Target: a volume per atom of 11.75 Å³ (tolerance 0.04 Å³) for GaAgO2 (P6_3/mmc), to be reached by adjusting the biaxial strain in the (0001) plane. Method PBE, code VASP. No settings other than -3.6, -2.4, -1.2 and 0 % can be run.

The search begins at 0 %, which gives 12.52 Å³.

Because stretching a crystal usually gives it more volume, a value that is too high calls for a move toward -1.2 %. That run gives 12.27 Å³.

From the last two runs, a linear estimate gives roughly -3.7 %. The closest setting that can be used is -3.6 %. It yields 11.78 Å³.

This is within the tolerance, and the search ends after three runs.